# Determination of the biaxial strain in the (001) plane at which Li2AlNiO4 (C2/m) attains a specified density of states near the Fermi level

For Li2AlNiO4 (C2/m), the biaxial strain in the (001) plane is to be found at which the density of states near the Fermi level equals 0.229 states/eV per atom within 0.004 states/eV per atom. Runs are made with PBEsol in Quantum ESPRESSO. Runs are limited to the following settings: -1.5, -0.75, 0, +0.75 and +1.5 %.

Starting at 0 %, the calculation yields 0.256 states/eV per atom. The value is above the target, and the direction of change is not yet known, so +0.75 % is tried next. It gives 0.232 states/eV per atom. The target of 0.229 states/eV per atom is thus reached at +0.75 %, with 0.232 states/eV per atom.